# Searching crystals that contain zinc for a given mean nearest-neighbour distance

Which of these 11 crystals that contain zinc reaches a mean nearest-neighbour distance of 2.5085 Å, to within 0.0300 Å? Candidates were calculated one by one, MACE-MPA-0+D3(BJ) in MACE. The table lists the candidates and their mean atomic mass, which is known in advance.

| candidate | mean atomic mass (u) |
|---|---|
| ZnGeN2 (R3m) | 41.5 |
| ZnCdSeS (R3m) | 72.2 |
| ZnPbO3 (C2/m) | 64.1 |
| Ta2Zn2O7 (Fd-3m) | 55.0 |
| Mg3Zn2Pb3S8 (C2/m) | 67.6 |
| Mg3Zn4CdO8 (Pm) | 35.9 |
| Mg4Zn3O7 (R-3m) | 29.0 |
| Mg3ZnO4 (C2/m) | 25.3 |
| ZnIn6SiN8 (Pm) | 55.9 |
| Na2ZnSiO4 (C222_1) | 25.4 |
| ZnCdSe2 (P-4m2) | 83.9 |

In crystals that contain zinc, the mean atomic mass and mean nearest-neighbour distance have mostly moved together in earlier results: a higher mean atomic mass, a larger mean nearest-neighbour distance. That is used to pick the next candidate.

1. Starting with Mg4Zn3O7, the mean nearest-neighbour distance comes out as 2.1162 Å.
2. Too low. Moving to a higher mean atomic mass, I ran ZnPbO3 (mean atomic mass 64.1 u) and got 2.0401 Å.
3. ZnPbO3 breaks the expected trend, which shows that mean atomic mass does not account for everything. Since the value is too low, a higher mean atomic mass is needed. ZnCdSe2, with 83.9 u, gives 2.5157 Å.

This crystal meets the target within the tolerance. Total: three runs.